Target: a density of 9.127 g/cm³ ± 0.010 g/cm³ for MoN (WC type). Runs with SevenNet-0 in SevenNet vary the biaxial strain in the (10-10) plane until the target is met. Runs are possible only at -3, -2, -1 and 0 %.

Starting at 0 %, the calculation returns 8.897 g/cm³.

The current result is too low. It is known that stretching a crystal usually lowers its density. This points to -1 %, which gives 8.974 g/cm³.

The last two runs, joined by a straight line, point to about -3.0 %. The next run, at -3 %, the nearest available setting, gives 9.120 g/cm³.

The result is close enough to the target of 9.127 g/cm³. The search stops here.

In order of execution, the runs are as follows.

```
strain (%)  density (g/cm³)
0                     8.897
-1                    8.974
-3                    9.120
```